Task: among 9 crystals that contain tungsten, find one with a density of states near the Fermi level of 1.2 states/eV per atom, within 0.1 states/eV per atom. Each candidate is calculated separately with AM05 in Quantum ESPRESSO.

The following table gives the mean atomic mass, which is known in advance for all candidates:

```
candidate                 mean atomic mass (u)
FeW3 (Fm-3m)                             151.8
CoW3 (Fm-3m)                             152.6
TiWSi2Ge2 (F222)                          72.2
NbWMo2 (P4/mmm)                          117.2
WN (WC type)                              98.9
NbWC (P3m1)                               96.3
NbAlW2 (Heusler)                         121.9
BaWO3 (cubic perovskite)                  73.8
AgW3 (Fm-3m)                             164.8
```

To pick the next candidate, we use a trend seen in earlier results for crystals that contain tungsten: a higher mean atomic mass mostly comes with a higher density of states near the Fermi level.

The first candidate is NbWMo2, with a density of states near the Fermi level of 0.5 states/eV per atom.

With the value below the target, CoW3 is chosen for its higher mean atomic mass of 152.6 u. It yields 1.1 states/eV per atom.

Since the result lies within the tolerance, the search is over and this crystal is the one sought.